A series of PBE calculations with CP2K was used to identify the shear strain between [010] and [001] at which the mean nearest-neighbour distance of Al2Ni (Immm) comes to 2.538 Å, within 0.001 Å. Calculations are available only at the following settings: 0, +1.2, +2.4 and +3.6 %.

The search started at 0 % with a result of 2.549 Å. The first run used the extreme setting and returned a value that was too high. This left settings on a single side of it, of which +2.4 % was tried next. The result was 2.541 Å. The straight line through the last two points meets the target at roughly +3.3 %. We therefore ran +3.6 %, the nearest available setting, and obtained 2.538 Å. With the target of 2.538 Å reproduced within the tolerance, the search is complete.